This search finds the pressure for which the mean nearest-neighbour distance of BiSbTe3 (R3m) equals 3.0458 Å within 0.0030 Å. Calculations: PET-OMat-S+D3(BJ), UPET. The available settings are 0, 1.5, 3 and 4.5 GPa. No other settings can be run.

Starting at 0 GPa yields 3.0635 Å.

The current value is too high, and pressure usually brings the atoms closer together. We therefore try 1.5 GPa and get 3.0477 Å.

This lies within the tolerance of the target. The search took two runs.